WSnO5 (Cc): volume per atom against strain along [010] under uniaxial stress

Aim: find the strain along [010] under uniaxial stress at which WSnO5 (Cc) has a volume per atom of 12.033 Å³, within 0.008 Å³. Method: r2SCAN, run in VASP. The available settings are -3, -2, -1 and 0 %, and no others.

First run at −1 %: the result is 11.981 Å³.

So far the result is too low. It is known that stretching a crystal usually gives it more volume. The search therefore moves to 0 %, which gives 12.038 Å³. The result is within the tolerance. The search is complete after two runs.